Screening crystals that contain indium by minimum direct gap

Which of 8 crystals that contain indium has a minimum direct gap of 1.9 eV, within 0.1 eV? This is found by calculations with TASK in GPAW, one candidate at a time. A separate method, PBE+D3(BJ), was used earlier to relax the structures. For each candidate, the mean atomic mass is known in advance. The values are as follows.

```
candidate,mean atomic mass (u)
InTe (R3m),121.21
InSe (C2/m),96.90
AlInS3 (Cm),47.60
Ga3InTe4 (P3m1),104.30
LiInPCl (R3m),47.05
InSe (R3m),96.90
InS (R3m),73.44
GaIn3TeSe3 (P3m1),97.34
```

Earlier results for crystals that contain indium show that those with a higher mean atomic mass mostly have a smaller minimum direct gap. This is used to guide the choice. The search begins with AlInS3. It gives 3.0 eV. This is too high. So a crystal with a higher mean atomic mass is taken next: InSe (C2/m), with 96.90 u. It gives 1.9 eV. This is the crystal that was looked for, and the search ends.